For ZnGeP2 (I-42d), the share of P replaced by As giving a mean nearest-neighbour distance of 2.406 Å, to within 0.004 Å, was sought through a series of calculations with PBE in the unnamed code. The available settings were limited to 0, 25, 50, 75 and 100 %, and no runs were made at other values.

At 100 %, the starting point, the result was 2.479 Å. At the outermost setting, the first run had returned a value above the target. The search continued on the one remaining side with 50 %, which gave 2.404 Å. The target of 2.406 Å was thereby met within the tolerance, and the search ended after two runs.